### Screening crystals that contain sulfur for a specified minimum direct gap

For 9 crystals that contain sulfur, the aim was to find one with a minimum direct gap of 0.68 eV, within 0.05 eV. The minimum direct gap was obtained one candidate at a time, with PBE in Elk 10.4.9. All structures used here had first been relaxed with rev-vdW-DF2.

The mean atomic mass is already known for every candidate and is listed below:

```
candidate	structure	mean atomic mass (u)
Sn4Se3S	Pm	93
PtSO	P3m1	81
WMoS4	P-6m2	68
WS2	P6_3/mmc	83
ZrSO	P3m1	46
PtS2	CdI2 type	86
GeBi3SbS7	P3m1	87
Ge4Se3S	Pm	70
Pb4Se3S	Pmm2	137
```

The candidates were chosen with the help of earlier results for crystals that contain sulfur, in which a higher mean atomic mass mostly goes together with a smaller minimum direct gap.

1. A value of 0.54 eV was obtained for GeBi3SbS7, the first candidate.
2. To bring the result up, PtSO was taken next, as its mean atomic mass of 81 u is lower. It gave 1.21 eV.
3. By a linear estimate through the last two results, the target lies at a mean atomic mass of about 86 u. Among the remaining candidates, PtS2 is closest, at 86 u, and gave 0.69 eV.

The target of 0.68 eV is met within the tolerance, so this crystal is the one that was sought.